At which share of Na replaced by Mg does the volume per atom of Na (hcp) come to 24.4 Å³? The tolerance is 0.3 Å³. To answer this, I ran PET-OMAD-S calculations in UPET 0.3.1. The calculations can only be done at 0, 16.7, 66.7, 83.3 and 100 %.

At 100 %, the first run gives 22.4 Å³. The first result, taken at the outermost setting, was under the target. The search can only move one way from there, so 83.3 % followed, giving 23.7 Å³. The last two runs define a straight line. This line reaches the target at roughly 74 %. The run at the nearest setting, 66.7 %, gives 25.4 Å³. The settings 66.7 % and 83.3 % are neighbours. The target of 24.4 Å³ lies between their results. Neither result is within the tolerance. The closest one is 83.3 %, with 23.7 Å³. A straight line between the two results reaches the target at about 76 %.